**Searching crystals of space group P4/nmm for a target maximum zone-centre phonon frequency without LO shift**

The task is to find, among 11 crystals of space group P4/nmm, a crystal whose maximum zone-centre phonon frequency without LO shift lies within 30 cm⁻¹ of 273 cm⁻¹. Candidates are calculated one after the other with PET-OMat-S in UPET. The table below gives the known mean atomic mass of each candidate.

| candidate | mean atomic mass (u) |
|---|---|
| AgMo | 101.91 |
| MnCdSb2 | 102.72 |
| SrClF | 47.36 |
| InBi | 161.90 |
| ZrCuPb2 | 142.29 |
| LiScC2 | 18.98 |
| NiPd2IrGe2 | 101.50 |
| CuAuSb | 127.43 |
| NaHgSb | 115.11 |
| HfMnP | 88.13 |
| LaHS | 57.33 |

Since earlier results for crystals of space group P4/nmm show that those with a higher mean atomic mass mostly have a lower maximum zone-centre phonon frequency without LO shift, the mean atomic mass of each candidate offered a guide to where its maximum zone-centre phonon frequency without LO shift would lie.

The first result is that of CuAuSb: 185 cm⁻¹.

The result is too low. Turning to a lower mean atomic mass, the next candidate is NaHgSb (115.11 u), which gives 145 cm⁻¹.

Contrary to the rule of thumb, NaHgSb lies further from the target, which shows that the mean atomic mass alone does not decide the result. The search goes on. With the value too low, a candidate with a lower mean atomic mass follows. MnCdSb2, whose mean atomic mass is 102.72 u, gives 179 cm⁻¹.

A straight line through the last two results puts the target at a mean atomic mass of about 68.47 u. Of the candidates left, LaHS comes nearest (57.33 u), and it gives 965 cm⁻¹.

The last two results, joined by a straight line, point to a mean atomic mass of about 97.29 u. Running NiPd2IrGe2 (101.50 u), the nearest remaining, gives 276 cm⁻¹.

This is the crystal sought, since its result meets the target of 273 cm⁻¹.